At which pressure does the effective hole mass of SiGeO4 (P2_1) reach 2.2 mₑ, within 0.1 mₑ? Calculations with PBE in CP2K 2026.2 are used to answer this question. Relaxation of the crystal structures preceded these calculations and was carried out with PBEsol. Calculations are available only at the following settings: 0, 3, 6 and 12 GPa.

The search begins at 12 GPa, where the result is 1.6 mₑ. With the extreme setting of the first run giving too low a result, every remaining candidate lay on a single side of it. Of these, 3 GPa was tried next, and the calculation returned 2.2 mₑ. With this result inside the tolerance, the search is complete after two runs.